The goal is a surface energy of 0.747 J/m², within 0.060 J/m², among 9 films with (11-20) faces. We calculate candidates one by one with r2SCAN in VASP. For each candidate, we already know the mean nearest-neighbour distance from previous calculations. The table collects these values.

| candidate | crystal structure | film | mean nearest-neighbour distance (Å) |
|---|---|---|---|
| GaInP2(11-20) | P3m1 | 8.0 Å | 2.379 |
| CdSn2As2(11-20) | R-3m | 8.1 Å | 2.694 |
| MgTe(11-20) | wurtzite | 13.7 Å | 2.756 |
| GaInAs2(11-20) | R3m | 4.2 Å | 2.451 |
| PtRu(11-20) | WC type | 9.6 Å | 2.598 |
| Al2InPN2(11-20) | P3m1 | 3.5 Å | 1.915 |
| Al2In(11-20) | CdI2 type | 7.5 Å | 2.807 |
| InAlN2(11-20) | R3m | 5.0 Å | 1.891 |
| SnPb4TeS4(11-20) | R3m | 4.2 Å | 2.724 |

Among films with (11-20) faces, a larger mean nearest-neighbour distance mostly goes with a lower surface energy, according to earlier results. This guides which candidate we try.

For GaInP2(11-20), the first candidate, we get 0.638 J/m². We need a higher result, so we take Al2InPN2(11-20), with a smaller mean nearest-neighbour distance of 1.915 Å. The calculation gives 0.753 J/m². So this crystal is the one we look for, found after two runs.